The task is to determine the biaxial strain in the (010) plane that brings the density of Zr2Cu (C2/m) to 7.32 g/cm³, allowing a deviation of 0.01 g/cm³. Each run is a PBEsol calculation in the unnamed plane-wave code. Consider only -3.6, -2.4, -1.2 and 0 %, since runs at any other setting are not possible here.

At 0 %, the calculation yields 7.24 g/cm³. With the value too low, the next setting is chosen on the side indicated by the fact that stretching a crystal usually lowers its density. This is -2.4 %, and the result is 7.38 g/cm³.

The line through the two most recent results meets the target at roughly -1.4 %. Rounded to an available setting, this is -1.2 %, giving 7.32 g/cm³. Since this agrees with the target 7.32 g/cm³ within the tolerance, the search stops here.